### Finding the biaxial strain in the (0001) plane that gives LaCuO2 (R-3m) a chosen volume per atom

The question is at which biaxial strain in the (0001) plane the volume per atom of LaCuO2 (R-3m) reaches 18.37 Å³. A tolerance of 0.05 Å³ is allowed. Calculations with r2SCAN in the unnamed plane-wave code answer it. The available settings are -2.4, -1.2, 0, +1.2 and +2.4 %. No others can be used.

At 0 %, the first run yields 18.09 Å³. The value so far is too low. We know that stretching a crystal usually gives it more volume. The next setting is therefore +2.4 %. It gives 18.63 Å³. From the last two runs, a straight line gives about +1.2 %. We take +1.2 %, the nearest setting. It returns 18.36 Å³. This matches the target of 18.37 Å³ within the tolerance. The search ends after three runs.